### Matching a wanted band gap among crystals of space group P2_1/m

Which of 11 crystals of space group P2_1/m has a band gap of 5.72 eV, within 0.20 eV? We calculate the band gap for one candidate at a time, with TPSS in VASP. The structures used here had been relaxed with PBEsol. For guidance, the table gives the mean atomic mass of every candidate, already known.

| candidate | mean atomic mass (u) |
|---|---|
| SrSO3 | 34 |
| KClO3 | 25 |
| KIO3 | 43 |
| ZrHfCN | 74 |
| In2BiSb | 140 |
| CsClO3 | 43 |
| LiClO3 | 18 |
| BaSO3 | 43 |
| PbSO3 | 57 |
| TiPdSi2 | 53 |
| GeSO3 | 31 |

Earlier results show that for crystals of space group P2_1/m the mean atomic mass and the band gap mostly move in opposite directions: a higher mean atomic mass, a smaller band gap. The choice follows this rule.

Run 1, PbSO3: 3.49 eV. This is too low, so next is a crystal with a lower mean atomic mass: KClO3, with 25 u. It gives 5.72 eV. This is the crystal that was looked for, and the search ends.